The aim is to identify, among 10 crystals of space group P6/mmm, a crystal whose longitudinal speed of sound is 6.64 km/s within 0.30 km/s. Candidates are calculated sequentially with PET-OMAD-S, using UPET. The candidates and their known mean atomic mass are listed below.

```
candidate,mean atomic mass (u)
CaPd5,95.4
SrGa2Ir3,134.0
BaPd5,111.6
SrPd5,103.3
NaHg2,141.4
Na2Tl,83.5
ScNbB4,30.2
ScBe5,15.0
Ti,47.9
Hf3TaB8,66.9
```

For crystals of space group P6/mmm, earlier results indicate that the longitudinal speed of sound is mostly lower where the mean atomic mass is higher. This trend is used to select the next candidate. The first candidate is SrPd5, with a calculated longitudinal speed of sound of 4.57 km/s. The result is too low. The next candidate therefore has a lower mean atomic mass: Hf3TaB8, at 66.9 u, which gives 6.58 km/s. With this result the target of 6.64 km/s is met within the tolerance, and the search among the crystals ends here.